### Finding a crystal with the wanted longitudinal speed of sound among crystals of two elements

The target was a longitudinal speed of sound of 5.9 km/s, within 0.1 km/s, and the candidates were 12 crystals of two elements. I calculated them one at a time with MEAM in LAMMPS. The table below lists the mean nearest-neighbour distance of each candidate, taken from earlier calculations.

```
candidate           mean nearest-neighbour distance (Å)
Ni5Pd2 (C2/m)                                     2.568
CoNi3 (R-3m)                                      2.490
NiPt7 (P2/m)                                      2.703
Co2Cu (C2/m)                                      2.501
CoCu3 (Cu3Au type)                                2.555
Pd8Mo (I4/mmm)                                    2.747
Co2Ni (CdI2 type)                                 2.494
AlPt (R-3m)                                       2.594
NiPd5 (P-3m1)                                     2.679
Co2Ni5 (Immm)                                     2.486
Ni3Cu (Cu3Au type)                                2.506
MnCo3 (Cmmm)                                      2.431
```

Among crystals of two elements, earlier results showed mean nearest-neighbour distance and longitudinal speed of sound mostly moving in opposite directions: a larger mean nearest-neighbour distance usually meant a lower longitudinal speed of sound. This guided the choice.

The first candidate was NiPt7, and its longitudinal speed of sound came out as 4.3 km/s.

The result fell short, so the next pick was Co2Ni5, which has a smaller mean nearest-neighbour distance (2.486 Å). That gave 6.0 km/s.

With this crystal inside the tolerance, the search was complete after two runs.